### Matching a wanted effective electron mass within crystals of four elements

Which of these 12 crystals of four elements has an effective electron mass of 0.282 mₑ, within 0.040 mₑ? The effective electron mass is calculated for one candidate at a time with r2SCAN+D3(BJ) in GPAW 26.7.0. All structures had been relaxed with PBE+D3(BJ) before these calculations. Here is the minimum direct gap of each candidate, from earlier calculations.

```json
[
  {"candidate": "ZnPbNCl (P3m1)", "minimum direct gap (eV)": 2.12},
  {"candidate": "BiSbTeSe2 (R3m)", "minimum direct gap (eV)": 0.56},
  {"candidate": "Na2CaH2Cl2 (P4/mmm)", "minimum direct gap (eV)": 3.18},
  {"candidate": "Si3Ge3As2P4 (Cm)", "minimum direct gap (eV)": 0.73},
  {"candidate": "Al4Te2SeS (P3m1)", "minimum direct gap (eV)": 1.71},
  {"candidate": "Rb2CaH2Cl2 (P4/mmm)", "minimum direct gap (eV)": 4.22},
  {"candidate": "GaIn3Se3S (P3m1)", "minimum direct gap (eV)": 0.80},
  {"candidate": "GaSbI3Cl3 (P3)", "minimum direct gap (eV)": 2.13},
  {"candidate": "SbAsI3Cl3 (P3)", "minimum direct gap (eV)": 2.79},
  {"candidate": "GaB5P2N4 (Amm2)", "minimum direct gap (eV)": 1.23},
  {"candidate": "LiS2ClO2 (Imm2)", "minimum direct gap (eV)": 2.49},
  {"candidate": "AlInPCl (R3m)", "minimum direct gap (eV)": 1.57}
]
```

The choice is guided by earlier results for crystals of four elements. There, crystals with a larger minimum direct gap mostly had a larger effective electron mass.

1. We start with GaIn3Se3S and get 0.123 mₑ.
2. That is too low, so next is a crystal with a larger minimum direct gap. This is GaB5P2N4, at 1.23 eV, and it gives 0.284 mₑ.

That matches 0.282 mₑ within the tolerance, so this is our crystal.